## Films that contain bismuth: looking for a chosen band gap

Using PBEsol in GPAW, we go through 13 films that contain bismuth one by one, looking for a band gap of 0.76 eV within 0.06 eV.

From earlier calculations, the mean nearest-neighbour distance is already known for every candidate:

```
candidate        crystal structure                    film  mean nearest-neighbour distance (Å)
CaBi2(001)                    Cmcm                  11.3 Å                                 3.20
Al3BiAs2(100)                I-4m2                   8.3 Å                                 2.50
Li3Bi(0001)               P6_3/mmc                  12.7 Å                                 2.73
Bi2SO2(100)                 I4/mmm                   7.6 Å                                 2.28
In2BiTe3(10-10)              P-3m1                   7.7 Å                                 2.99
Ge2BiSbTe5(010)                 Cm                  12.1 Å                                 2.81
GaBi(110)              zinc blende                   6.7 Å                                 2.74
TaBiTe4(100)                Pmn2_1                   7.8 Å                                 2.71
PbBi2(001)                       –  7 Å, Bi at the surface                                 3.43
AgBi2S3Br(010)              P2_1/m                   4.0 Å                                 2.49
NaYBi(001)                  I4/mmm                   8.3 Å                                 3.30
PdBi(10-10)              NiAs type                  14.7 Å                                 2.80
AgBiS2(11-20)                 R-3m                   8.0 Å                                 2.47
```

Past results for films that contain bismuth point the way: a larger mean nearest-neighbour distance has mostly come with a smaller band gap, and the choice follows from that.

1. Our first calculation is for GaBi(110) and gives 0.00 eV.
2. Too low a value calls for a smaller mean nearest-neighbour distance. The candidate Bi2SO2(100), with 2.28 Å, is calculated next and gives 1.60 eV.
3. A linear estimate based on the last two results gives a mean nearest-neighbour distance of roughly 2.52 Å. Among those left, Al3BiAs2(100) is closest at 2.50 Å. Its result is 0.39 eV.
4. From a straight line through the last two results, the target lies at a mean nearest-neighbour distance of about 2.43 Å. The best match left is AgBiS2(11-20), with 2.47 Å, and it gives 0.74 eV.

That meets the target: AgBiS2(11-20) gives 0.74 eV, close enough to 0.76 eV. This took four runs.